Searching crystals of space group Pmn2_1 for a wanted minimum direct gap

Here is how I searched 11 crystals of space group Pmn2_1 for a minimum direct gap of 2.377 eV, within 0.070 eV. The runs used r2SCAN+rVV10 in VASP, one candidate at a time.

Here is the volume per atom of each candidate from earlier calculations.

```
candidate  volume per atom (Å³)
GeSnO2                     17.5
GeSnS2                     22.6
Sn2SeS                     26.0
PbO                        18.7
GeSnSe2                    25.3
In2AsP                     26.8
GeSnTe2                    30.3
SnO                        18.9
Ge2SeS                     22.4
Ga2AsP                     21.3
MgZnO2                     11.7
```

The choice follows a trend seen for crystals of space group Pmn2_1: where the volume per atom is larger, the minimum direct gap is mostly smaller. The first candidate was GeSnTe2. Its minimum direct gap came out at 0.605 eV. That is too low, so I picked a crystal with a smaller volume per atom: GeSnO2, at 17.5 Å³. It gave 2.301 eV. The value was too low, so the next candidate needed a smaller volume per atom. MgZnO2 has 11.7 Å³. Its result was 2.345 eV. This one fits, so I stopped here.